The question addressed is at which pressure the lattice parameter c of Cd2AsCl (P3m1) reaches 5.4227 Å, within 0.0100 Å. This is answered by PBEsol calculations in VASP 6.6.1. The runs are limited to 0, 1.5, 3, 4.5 and 6 GPa, and no other settings can be calculated.

A first run was made at 0 GPa, giving 6.7368 Å. It is known that pressure usually shortens the lattice parameters. As the current value is too high, 1.5 GPa is chosen for the next run, and a value of 6.4510 Å is obtained. A linear estimate from the last two runs places the target near 6.9 GPa. The closest available setting is 6 GPa, where 5.4280 Å was obtained. This agrees with the target of 5.4227 Å within the tolerance. The search is therefore completed, after three runs.

The runs reported so far are collected in the following table, in the order in which they were made.

<table>
<tr><th>pressure (GPa)</th><th>c (Å)</th></tr>
<tr><td>0</td><td>6.7368</td></tr>
<tr><td>1.5</td><td>6.4510</td></tr>
<tr><td>6</td><td>5.4280</td></tr>
</table>